On finding a specified maximum zone-centre phonon frequency without LO shift among crystals of 5 elements

The question is which of 9 crystals of 5 elements has a maximum zone-centre phonon frequency without LO shift of 810.67 cm⁻¹, within 60.00 cm⁻¹. The maximum zone-centre phonon frequency without LO shift is calculated for one candidate at a time with SevenNet-l3i5+D3(BJ) in SevenNet 0.13.0. From earlier calculations, the mean nearest-neighbour distance of the candidates is as follows.

\begin{tabular}{lrr}
\hline
candidate & structure & mean nearest-neighbour distance (Å) \\
\hline
LiNbAgSbO6 & R3 & 2.02 \\
Mg3ZnSi2Sn2O12 & P1 & 1.84 \\
KPTeH2O3 & Cm & 1.56 \\
BaGaBCl2O3 & P6\_3/m & 1.92 \\
ZrHfSi2N4O2 & P1 & 1.78 \\
BaNaHfNbO6 & F-43m & 2.20 \\
Na2InH4IO4 & P4/nmm & 1.45 \\
SrTiSnPbO6 & P4mm & 2.11 \\
HfSi2PbN4O2 & P1 & 1.78 \\
\hline
\end{tabular}

Among crystals of 5 elements, a larger mean nearest-neighbour distance has mostly gone with a lower maximum zone-centre phonon frequency without LO shift in earlier results, and the choice is made accordingly.

For HfSi2PbN4O2, the first candidate, the calculation gives 955.99 cm⁻¹.

The value lies above the target. Choosing a larger mean nearest-neighbour distance, the next candidate is Mg3ZnSi2Sn2O12 at 1.84 Å, giving 941.24 cm⁻¹.

Since the value is too high, the search moves to a larger mean nearest-neighbour distance and takes BaGaBCl2O3 (1.92 Å), which yields 1157.75 cm⁻¹.

Against the expected tendency, BaGaBCl2O3 lies further from the target than the previous candidate. The mean nearest-neighbour distance is thus not the only factor, and the search goes on. Being above the target, the result points to a crystal with a larger mean nearest-neighbour distance. For LiNbAgSbO6, with 2.02 Å, the calculation gives 811.76 cm⁻¹.

With this result the search among the crystals is complete, after four runs.